**Matching a desired band gap across crystals that contain silicon**

Among 12 crystals that contain silicon, we searched for one with a band gap of 5.61 eV, within 0.20 eV, calculating one candidate at a time with VASP 6.6.1 at the mBJ level. All calculations were carried out on structures that had been relaxed beforehand using r2SCAN. The table below gives the known mean atomic mass for all candidates.

\begin{tabular}{lr}
\hline
candidate & mean atomic mass (u) \\
\hline
K6Au2Si3Ge5 (Pm) & 67.2 \\
Cu2HgSiS4 (Pmn2\_1) & 60.5 \\
SiGeSnO6 (P2) & 35.0 \\
BeSiN2 (Pca2\_1) & 16.3 \\
BeAl2SiAs4 (I-42m) & 48.8 \\
ZrSi2O6 (Immm) & 27.0 \\
ZrSiC2 (R3m) & 35.8 \\
Si11Sn (C2) & 35.6 \\
Hf2SiSnO8 (Immm) & 52.6 \\
Al2Ga2SiO8 (Cm) & 26.9 \\
Ca3SiSe (Imma) & 45.5 \\
In2SiGeO7 (Cm) & 40.2 \\
\hline
\end{tabular}

In earlier results for crystals that contain silicon, crystals with a higher mean atomic mass mostly had a smaller band gap, which guides the selection here. The search starts with ZrSi2O6, which yields a band gap of 3.88 eV. Since the result falls short of the target, we moved to a lower mean atomic mass and calculated BeSiN2 (16.3 u), obtaining 6.25 eV. Being too high, this led us to a candidate with a higher mean atomic mass, namely Al2Ga2SiO8 (26.9 u), for which the calculation gives 5.50 eV. This matches the target of 5.61 eV within the tolerance, so this crystal is the one in question.